The goal is the biaxial strain in the (0001) plane at which VPtSe2S2 (P-3m1) has a strain normal to the plane of 2.6 %, to within 0.2 %. Each run uses PBE+D3(BJ) in VASP 6.6.1. Runs are possible only at -1.6, -0.8, +0.8 and +1.6 %.

We start at -0.8 % and get 1.3 %. Current value: too low. Because a crystal that is stretched in a plane usually gets thinner across it, we move to -1.6 %. Result: 2.5 %. Close enough to the target of 2.6 %. The search ends after two runs.